Searching crystals of two elements for a chosen linear thermal expansion coefficient at 300 K

This search runs through 16 crystals of two elements, one PET-OMAD-S calculation in UPET at a time, until a linear thermal expansion coefficient at 300 K of 4 ×10⁻⁶/K, within 1 ×10⁻⁶/K, turns up.

The table below shows the bulk modulus of every candidate, taken from earlier calculations.

```
candidate     structure  bulk modulus (GPa)
In2Pd      antifluorite                  82
GaN           rock salt                 247
LaGe               Pnma                  62
LiTl          CsCl type                  32
SiO2              I-42d                  22
TaW           CsCl type                 232
MoSb            WC type                 149
AgMo3        Cu3Au type                 231
LiCl          rock salt                  34
Os7Re             P-6m2                 376
Al3Ag            P4/mmm                  90
HfOs          CsCl type                 217
Si7Sn              Amm2                  79
TaN           NiAs type                 320
MgTl          CsCl type                  38
TaSi2            P6_222                 179
```

The search draws on a trend in earlier results for crystals of two elements. Those with a higher bulk modulus mostly show a smaller linear thermal expansion coefficient at 300 K.

The search starts with LiTl. Its linear thermal expansion coefficient at 300 K is 37 ×10⁻⁶/K. That is too high, so we pick a crystal with a higher bulk modulus: TaN, with 320 GPa. It gives 5 ×10⁻⁶/K. That matches the target of 4 ×10⁻⁶/K, and the search ends after two runs.